Dependence of the mean nearest-neighbour distance of VPt4Ge (P-6m2) on the biaxial strain in the (0001) plane

This section describes how I searched for the biaxial strain in the (0001) plane at which the mean nearest-neighbour distance of VPt4Ge (P-6m2) equals 2.521 Å within 0.003 Å, with calculations at the AM05 level in VASP. Only -2.4, -1.2, 0, +1.2 and +2.4 % can be used as settings.

The first run, at −1.2 %, gives 2.532 Å.

The value so far is too high. Since stretching a crystal usually moves its atoms apart, I moved to −2.4 %, which gave 2.521 Å. The value is within the tolerance, so the search was complete after two runs.